## Selecting one of the crystals of three elements by its effective electron mass

Which of 11 crystals of three elements has an effective electron mass of 0.32 mₑ, within 0.02 mₑ? The effective electron mass is calculated for one candidate at a time with r2SCAN+rVV10 in VASP. All calculations start from structures that were relaxed earlier with r2SCAN.

For each candidate, the table lists the minimum direct gap obtained in earlier calculations.

```
candidate	minimum direct gap (eV)
Ca3SeS2 (P-6m2)	2.97
InAgS2 (I-42d)	0.77
Sc5Al3N8 (R-3m)	1.94
NaCdSb (P4/nmm)	0.43
GaB4N5 (R3m)	3.38
Cd4Te3Se (P3m1)	0.77
Si2Ge3Sn (Cc)	0.79
NaInO2 (I-42d)	1.87
CaInBr3 (Pnma)	3.17
Na3LiO2 (Pn-3m)	3.08
Sr4Sb2O (I4/mmm)	1.43
```

Earlier results for crystals of three elements show that those with a larger minimum direct gap mostly have a larger effective electron mass. This guides the choice of the next candidate.

Sr4Sb2O is calculated first, and its effective electron mass is 0.24 mₑ. Since the value is too low, the next crystal should have a larger minimum direct gap. The choice is Sc5Al3N8, at 1.94 eV, and it yields 0.36 mₑ. Joining the last two results by a straight line gives a minimum direct gap of roughly 1.77 eV for the target. The nearest candidate left is NaInO2 (1.87 eV), and it gives 0.32 mₑ. The deviation is within the tolerance. The crystal sought has therefore been found after three runs.